### Identification of a crystal with a given maximum atomic spin moment among films that contain nickel

The question considered here is which of 9 films that contain nickel has a maximum atomic spin moment of 2.70 μB, within 0.10 μB. The maximum atomic spin moment is calculated for one candidate at a time with PBEsol in SIESTA 5.4.2. Listed below is the mean nearest-neighbour distance of each candidate, as found in earlier calculations.

| candidate | crystal structure | film | mean nearest-neighbour distance (Å) |
|---|---|---|---|
| CrFeNiO3(001) | – | 13 Å, Cr at the surface | 2.078 |
| CoNiPt2(110) | – | 8 Å, Ni at the surface | 2.553 |
| Co3Ni2Cu3(111) | – | 8 Å, Co at the surface | 2.442 |
| CrNi2S2(10-11) | – | 8 Å, Cr at the surface | 2.234 |
| FeNiF4(010) | Cmmm | 10.1 Å | 2.007 |
| Ni2Cu(110) | – | 7 Å, Cu at the surface | 2.443 |
| Ni2Pd3(111) | – | 11 Å, Ni at the surface | 2.567 |
| MnNiAs2(11-20) | – | 7 Å, Mn at the surface | 2.398 |
| Ni2Pt(110) | – | 7 Å, Pt at the surface | 2.444 |

Earlier results for films that contain nickel show that those with a larger mean nearest-neighbour distance mostly have a smaller maximum atomic spin moment. This guides the choice of candidates.

1. Starting with Co3Ni2Cu3(111), one obtains a maximum atomic spin moment of 1.66 μB.
2. As the result falls short of the target, the next candidate should have a smaller mean nearest-neighbour distance. CrNi2S2(10-11), with 2.234 Å, gives 3.40 μB.
3. The value lies above the target. The search therefore turns to MnNiAs2(11-20), whose mean nearest-neighbour distance of 2.398 Å is larger, and obtains 2.67 μB.

This crystal is the one sought, and the search concludes after three runs.